Calculations with GPAW, using HSE06@PBE, are employed to determine the biaxial strain in the (0001) plane at which the minimum direct gap of SnSeS (P-3m1) equals 1.553 eV to within 0.010 eV. Structural relaxation had been carried out in advance with PBE+D3(BJ). Calculations are, however, available only at 0, +0.5, +1 and +1.5 %, so the answer must be drawn from these settings alone.

Starting at 0 %, one obtains 1.831 eV. +1 % is taken next, because the first run, made at the outermost setting, returned a value that was too high and so left only one direction open. The value at +1 % is 1.695 eV.

The change was in the right sense but too small, and +1.5 %, beyond the last setting, is tried next. This yields 1.556 eV. The target of 1.553 eV is thereby met to within the tolerance, and the search stops here.